Calculations with PBE (GPAW) are used to find the strain along [010] under uniaxial stress that brings the uniaxial stress of Mg4ZnPd (C2/m) to 0.33 GPa, within 0.07 GPa. Calculations are available only at the following settings: -1, -0.5, +0.5 and +1 %.

An initial run at +1 % gives 0.65 GPa. The result so far is too high. Given that more stretching needs more tensile stress, -0.5 % is chosen next and yields -0.37 GPa. The linear estimate is +0.53 %. The nearest setting, +0.5 %, is calculated next and gives 0.32 GPa. This meets the target of 0.33 GPa within tolerance, and the search stops.